Goal: find the pressure at which NiPd2PtSi4 (Pm) has a mean nearest-neighbour distance of 2.3747 Å (±0.0010 Å). All runs used PET-MAD-S 1.6 in UPET 0.3.1. Runs are only available at 0, 1.5, 3, 4.5 and 6 GPa.

A first run at 4.5 GPa gives 2.3590 Å.

So far the result is too low. Because pressure usually brings the atoms closer together, the setting moves to 3 GPa, which gives 2.3641 Å.

A linear estimate from the last two runs points to about -0.1 GPa, so I ran the nearest setting, 0 GPa: 2.3747 Å.

That is close enough, so the search stops after three runs.